# Which of the crystals of two elements reaches a chosen formation energy

Which of 10 crystals of two elements has a formation energy of -3.042 eV/atom, within 0.100 eV/atom? We calculate the formation energy with MACE-MPA-0+D3(BJ) in MACE 0.3.16, one candidate at a time. The starting point is the volume per atom of each candidate, which earlier calculations supply as follows.

| candidate | structure | volume per atom (Å³) |
|---|---|---|
| SiO2 | I-42d | 14.843 |
| Lu2O3 | P-3m1 | 12.441 |
| Sc2O3 | R-3c | 11.706 |
| SiO2 | Pna2_1 | 14.547 |
| HgO | P3_221 | 16.842 |
| TlO | I4/mmm | 20.683 |
| NbCl4 | C2/m | 25.227 |
| Ag2Se | P2_12_12_1 | 19.471 |
| Se2C | R-3c | 28.564 |
| HfSe2 | CdI2 type | 23.913 |

Within crystals of two elements, a crystal with a larger volume per atom mostly also has a higher formation energy, according to earlier results. The choice of the next candidate rests on this. A first calculation, for Sc2O3, returns -3.751 eV/atom. Too low a value calls for a larger volume per atom. With 14.547 Å³, SiO2 (Pna2_1) fits, and its calculation yields -2.990 eV/atom. This is the crystal the search looks for, and the search ends after two runs.